The target is a minimum direct gap of 1.682 eV for Mo2SeS3 (single layer), within 0.004 eV. The corresponding strain along a shortest lattice vector under uniaxial stress is located by a sequence of PBEsol calculations in GPAW 26.7.0. Within the present scheme, calculations are possible exclusively at -1.5, -0.75, 0, +0.75 and +1.5 %.

A first calculation at 0 % gives 1.711 eV.

The first result lies above the target, but the direction in which to proceed cannot be inferred from one run. At -0.75 %, the value is 1.730 eV.

As the previous step increased the distance from the target, the next run is made at +1.5 %, on the opposite side, with the result 1.656 eV.

From a linear estimate based on the last two runs, the target lies at about +0.71 %. The next run is therefore made at +0.75 %, the nearest available setting, and gives 1.685 eV.

The target, 1.682 eV, is thus reached within the tolerance after four runs.

A complete record of the runs described above, in the order in which they were made, is given in the following table.

\begin{tabular}{lr}
\hline
strain (\%) & minimum direct gap (eV) \\
\hline
0 & 1.711 \\
-0.75 & 1.730 \\
1.5 & 1.656 \\
0.75 & 1.685 \\
\hline
\end{tabular}